## A search among films with (11-20) faces for a given ionisation energy

The aim is to find, among 12 films with (11-20) faces, one whose ionisation energy is 6.853 eV within 0.100 eV. Candidates are done one at a time, with HSE06@PBE in GPAW 26.7.0. The crystal structures used here were relaxed beforehand with PBEsol.

Earlier calculations give the band gap for each candidate. They are listed below.

| candidate | crystal structure | film | band gap (eV) |
|---|---|---|---|
| ZnCd2Te2Se(11-20) | P3m1 | 4.4 Å | 2.769 |
| Si5Ge(11-20) | P3m1 | 5.8 Å, H-capped | 2.155 |
| Zn3Te2Se(11-20) | P3m1 | 4.2 Å | 3.265 |
| GaAlSb2(11-20) | R3m | 8.7 Å | 1.146 |
| YHSe(11-20) | P-6m2 | 5.7 Å | 2.028 |
| Ca2IN(11-20) | R-3m | 7.5 Å | 2.263 |
| MgZnCd2S4(11-20) | P3m1 | 6.0 Å | 3.396 |
| Si(11-20) | P6_3/mmc | 5.7 Å, H-capped | 2.891 |
| GaAlAs2(11-20) | R3m | 10.0 Å | 1.353 |
| GaP(11-20) | wurtzite | 5.7 Å | 1.754 |
| MgCdS2(11-20) | – | 8 Å, S at the surface | 3.396 |
| K4PdPt(11-20) | R-3m | 10.7 Å | 1.208 |

Earlier results on films with (11-20) faces give a trend. Where the band gap is larger, the ionisation energy is mostly higher. The choice of candidate follows it.

Si5Ge(11-20) goes first and gives 5.214 eV. Since this falls short of the target, the search moves to a larger band gap. MgZnCd2S4(11-20) has 3.396 eV and gives 6.790 eV. This crystal matches the target. The search ends after two runs.